### Tuning the density of Si3Ge (Pmn2_1) by biaxial strain in the (010) plane

For Si3Ge (Pmn2_1), the question is which biaxial strain in the (010) plane gives a density of 3.09 g/cm³, with a tolerance of 0.01 g/cm³. The runs use PBEsol in VASP 6.6.1. Calculations are available only at -1.5, 0, +1.5 and +3 %.

Starting at 0 %, the result is 3.16 g/cm³.

So far the value is too high. It is known that stretching a crystal usually lowers its density, and this points to +3 % as the next setting. The calculation there gives 3.01 g/cm³.

By a linear estimate from the last two runs, the target lies at about +1.4 %. The closest setting that can be used is +1.5 %, and it gives 3.08 g/cm³.

Since the value is now within the tolerance, no further runs are needed. The search took three runs in all.